Using PET-OMAD-S+D3(BJ) as run in UPET, calculations are performed for Mg2PCl (P-6m2) at several values of the share of Cl replaced by Br until its lattice parameter c lies within 0.01 Å of 5.21 Å. The calculations are possible at the settings 0, 33.3, 66.7 and 100 % and at no others.

As a starting point, a run at 33.3 % yields 5.19 Å. Because the result is too low and a single run cannot reveal the direction to take, a further calculation follows at 0 %. It gives 5.13 Å. Since the last step led away from the target, the setting is moved to the opposite side, to 66.7 %, and gives 5.24 Å. The target of 5.21 Å lies between the results for 33.3 % and 66.7 %, which are neighbouring settings, yet neither result falls within the tolerance. The closest is 33.3 %, with 5.19 Å. A straight line between the two results reaches the target at about 47 %.